The lattice parameter a of Co5Si3Ge2 (P4/mmm) depends on the pressure. We look for the pressure at which it equals 2.775 Å, within 0.002 Å. All runs use PET-OMat-S in UPET 0.3.1. The calculations are limited to the settings 0, 2, 4, 6 and 8 GPa.

Start with a run at 8 GPa. This gives 2.755 Å.

Physics helps here: pressure usually shortens the lattice parameters. The current value is too low. So we move to 4 GPa. Its result is 2.774 Å. The value matches the target within the tolerance. The search is complete after two runs.